The following runs, performed with r2SCAN in VASP, seek the pressure that brings the volume per atom of CuAg2Sn (P-6m2) to 17.31 Å³, with a tolerance of 0.09 Å³. Calculations are available only at the following settings: 0, 4, 8 and 12 GPa.

At 0 GPa, the initial calculation yields 18.08 Å³.

So far the result is too high. It is known that pressure lowers the volume per atom. The search therefore moves to 4 GPa, which yields 17.35 Å³. This is close enough to the target of 17.31 Å³ to satisfy the tolerance. The search therefore ends, having required two runs.